We seek, among 11 crystals that contain barium, a crystal whose density equals 6.01 g/cm³ to within 0.10 g/cm³, calculating the density of each candidate in turn with MACE using MACE-MPA-0.

The following table records the mean atomic mass, already known for every candidate.

```
candidate             mean atomic mass (u)
BaCaHf2O6 (Amm2)                      63.0
Ba2Sr2RuMoO8 (Amm2)                   55.4
BaLiGaP2 (I-4m2)                      55.2
Ba2AlOsO6 (Fm-3m)                     58.8
Ba2Sn2Te3Se3 (P-6m2)                 113.2
Ba3ZrPb2O9 (P-3m1)                    70.8
BaCaGe2H4O8 (I-4)                     28.4
BaCaNb2O6 (Amm2)                      45.9
Ba2SrZr3O9 (P4/mmm)                   52.0
Ba2VAsN4 (P4mm)                       57.1
BaCaHf2O6 (Imm2)                      63.0
```

Since earlier results for crystals that contain barium show that those with a higher mean atomic mass mostly have a higher density, the mean atomic mass of each candidate offered a guide to where its density would lie.

The first calculation, for Ba3ZrPb2O9, returns 7.31 g/cm³.

As the result exceeds the target, the search turns to a crystal with a lower mean atomic mass, namely Ba2SrZr3O9 (52.0 u), and obtains 5.68 g/cm³.

The linear estimate points to a mean atomic mass of about 55.8 u, and among the crystals still available Ba2Sr2RuMoO8, at 55.4 u, lies closest. It gives 6.01 g/cm³.

As this result meets the target within the tolerance, this crystal is the one being looked for, and the search was complete after three runs.